The question here is which biaxial strain in the (0001) plane brings the volume per atom of Y2GeSb2Te7 (P3m1) to 31.0 Å³ within 0.1 Å³, and we address it with rev-vdW-DF2 in VASP. Because the runs could be performed only at -3, -1.5, 0, +1.5 and +3 %, the search for the wanted value is restricted to these settings.

The first run, at 0 %, gives 32.0 Å³. The value so far was too high. Because stretching a crystal usually gives it more volume, the next run used -3 %, which gave 30.8 Å³. The results at -3 % and 0 % enclose the target, so -1.5 %, between them, is tried next. It yields 31.4 Å³. The target of 31.0 Å³ falls between the results for -3 % and -1.5 %, and since no setting lies between these two, the search stops here without success. Of the pair, -3 % comes closest, at 30.8 Å³. A linear estimate between the two gives about -2.5 %.